Biaxial strain in the (10-10) plane required for a target mean nearest-neighbour distance in ZnCdO2 (R3m)

This search finds the biaxial strain in the (10-10) plane for which ZnCdO2 (R3m) reaches a mean nearest-neighbour distance of 2.045 Å, with a tolerance of 0.001 Å. Runs use PBE in the unnamed code. Only the following settings are available for runs: -1.5, 0, +1.5 and +3 %.

Run 1 is at -1.5 %: 2.032 Å.

The current value is too low, and stretching a crystal usually moves its atoms apart. The search therefore moves to +1.5 %. The result there is 2.049 Å.

The target lies between the results at -1.5 % and +1.5 %. The next run, at 0 %, gives 2.043 Å.

Look at 0 % and +1.5 %. No other setting lies between them. The target of 2.045 Å falls between their results. But both results miss the tolerance. So the search ends with 0 % as the closest, at 2.043 Å. Drawing a straight line between the two results gives about +0.5 %.